# Finding the thickness of a film with (001) faces at which MgZnO2 (I4_1/amd) reaches a target band gap

This workflow looks for the thickness of a film with (001) faces that brings the band gap of MgZnO2 (I4_1/amd) to 1.523 eV, allowing a deviation of 0.003 eV, and answers the question with PBEsol calculations in SIESTA. Structural relaxation was carried out earlier with r2SCAN, and the relaxed structures served as input for these calculations. The available settings are 4.3, 6.4, 8.5 and 10.6 Å, and runs at any other setting are not possible.

The initial run is made at 10.6 Å and returns 1.627 eV. With the starting setting at the edge of what is available and its result above the target, the search can only proceed in one direction. It moves to 8.5 Å, where the calculation returns 1.587 eV. The direction of the last step was right but its size was too small, so 6.4 Å is tried next and gives 1.523 eV. This meets the target within the allowed tolerance, and the search ends with three runs in total.